Finding the strain along [100] under uniaxial stress that gives K2TaNbO6 (P4mm) the wanted minimum direct gap

Which strain along [100] under uniaxial stress gives K2TaNbO6 (P4mm) a minimum direct gap of 2.346 eV, within 0.003 eV? Calculations with optB88-vdW in SIESTA settle this. A relaxation with PBE provides the crystal structures for these calculations. The workflow accepts only -1.5, -0.75, 0, +0.75 and +1.5 % as settings, so the answer has to come from this list.

Starting at 0 %, we obtain 2.335 eV. The value is too low. With only one run we cannot tell the direction, so a second run at −1.5 % follows and gives 2.355 eV.

From the last two runs, a linear estimate gives about −0.83 %. The nearest setting we can use is −0.75 %, and it gives 2.347 eV. That is within the tolerance, so no further runs are needed.

Here are all of these runs in one table, in the order we ran them.

```
strain (%)  minimum direct gap (eV)
0                             2.335
−1.5                          2.355
−0.75                         2.347
```